### Finding the biaxial strain in the (0001) plane at which Hf5C2N3 (R-3m) reaches a given density

I looked for the biaxial strain in the (0001) plane at which the density of Hf5C2N3 (R-3m) comes to 13.838 g/cm³, within 0.050 g/cm³, using SevenNet-l3i5 in SevenNet 0.13.0. The setup allows runs at -4.5, -3, -1.5 and 0 % and at no other settings.

Run one, at -4.5 %: 13.951 g/cm³. The value so far is too high. Since stretching a crystal usually lowers its density, the next run was -1.5 %, which gave 13.449 g/cm³. With the target between the results at -4.5 % and -1.5 %, the next setting is -3 %, giving 13.697 g/cm³. There is no setting that meets 13.838 g/cm³ within the tolerance. The results for the neighbouring settings -4.5 % and -3 % lie on either side of it, and neither is close enough. -4.5 % is the closer one, at 13.951 g/cm³. Joining the two results with a straight line gives about -3.8 % for the target.